Calculations with r2SCAN in VASP, made for one candidate at a time, are to find which of 9 films that contain niobium has a density of states near the Fermi level of 0.55 states/eV per atom, within 0.02 states/eV per atom.

The table below lists the mean nearest-neighbour distance of each candidate, taken from calculations made earlier.

```
candidate       crystal structure    film  mean nearest-neighbour distance (Å)
NbAlRu2(110)               P4/mmm   6.5 Å                               2.5976
Ta2NbCN2(010)                Amm2  13.7 Å                               2.0640
Nb2CrCN2(010)                Imm2   8.6 Å                               2.0788
HfNb2MoC4(010)               C2/m   4.7 Å                               2.1272
NbWSi4(100)                  Cmmm   6.9 Å                               2.5633
NbO(110)                    Pm-3m   6.9 Å                               1.9915
TiNbC2(110)                P4/mmm   8.8 Å                               2.1322
NbAl3(100)                 I4/mmm   3.8 Å                               2.6439
Nb2VCN2(110)               I4/mmm   8.6 Å                               2.0885
```

Among films that contain niobium, a larger mean nearest-neighbour distance has mostly gone together with a higher density of states near the Fermi level in earlier results, and the choice of candidates follows this trend.

1. The search starts with Nb2VCN2(110), which gives 0.49 states/eV per atom.
2. The result is too low. The next candidate therefore has a larger mean nearest-neighbour distance: HfNb2MoC4(010), at 2.1272 Å, which gives 0.55 states/eV per atom.

It is thus the crystal that was looked for.